In this exercise we look for the strain along [110] under uniaxial stress at which ZrCoBi (half-Heusler) has a transverse strain of 0.382 %, within 0.050 %. The calculations are done with LDA in SIESTA. The setting cannot be varied freely here, because results can be obtained at -1.5, -0.75, +0.75 and +1.5 % and at no other values.

A first calculation at +0.75 % yields -0.223 %. So far the value is too low. Since a crystal that is stretched in one direction usually shrinks across it, the next setting should lie on the side that corrects this, and we therefore try -1.5 %, which gives 0.469 %. With the target bracketed by the runs at -1.5 % and +0.75 %, we take -0.75 % as the next setting and find 0.230 %. Both neighbouring settings, -1.5 % and -0.75 %, miss the target of 0.382 %, one from each side, and neither comes within the tolerance. We therefore take the closer, -1.5 %, with 0.469 %. A linear estimate between the two results suggests that the target would be met at about -1.23 %, a setting not among those available.